Finding the thickness of a film with (11-20) faces that gives MgO (wurtzite) a set electron affinity

The thickness of a film with (11-20) faces is sought at which the electron affinity of MgO (wurtzite) comes to 2.177 eV (tolerance 0.007 eV). Method: r2SCAN in VASP 6.6.1. The search is restricted to the settings 6.6, 9.9, 13.2 and 16.5 Å.

At 9.9 Å: 2.097 eV.

Too low, and one run shows no direction, so a second run follows at 16.5 Å: 2.029 eV.

Reversing direction, the run at 6.6 Å gives 2.179 eV.

This is within the tolerance of the target, so the search ends.